# Finding the biaxial strain in the plane normal to [001] that gives BAs (zinc blende) the wanted energy above the undeformed crystal

The question is simple to state: what biaxial strain in the plane normal to [001] gives BAs (zinc blende) an energy above the undeformed crystal of 5.7 meV/atom, to within 0.8 meV/atom? Calculations with r2SCAN in the unnamed code provide the answer. For this question, I am limited to +0.5, +1, +1.5, +2 and +2.5 %.

A run at +0.5 % comes first, and it yields 0.7 meV/atom. My result is too low at this point. Since the energy rises as the crystal is deformed further, the next setting should be +1 %. It gives 2.7 meV/atom.

The change was in the right direction, though not large enough. A run further on, at +1.5 %, yields 6.0 meV/atom. This is within the tolerance, so the search ends here.